# Adjustment of the pressure to reach a chosen isotopically pure lattice thermal conductivity at 300 K for Ca3SbN (Pm-3m)

This workflow searches for the pressure that brings the isotopically pure lattice thermal conductivity at 300 K of Ca3SbN (Pm-3m) to 8.9 W/(m K) (tolerance 0.1 W/(m K)). Each run is a PET-OMAD-S+D3(BJ) calculation in UPET. No intermediate settings are available, as runs are limited to 0, 1.5, 3 and 4.5 GPa.

We start at 0 GPa, which gives 7.3 W/(m K).

With the first run at the limit of the range giving too low a value, the remaining settings all lie on one side of it. Of these, 1.5 GPa is taken next. The result is 7.8 W/(m K).

A straight line through the last two runs reaches the target at about 4.8 GPa. The nearest available setting is 4.5 GPa, which gives 8.9 W/(m K).

With this value inside the tolerance, the workflow finishes.

All runs from this workflow are summarised in the following table, in order of execution.

| pressure (GPa) | lattice thermal conductivity at 300 K, single isotopes (W/(m K)) |
|---|---|
| 0 | 7.3 |
| 1.5 | 7.8 |
| 4.5 | 8.9 |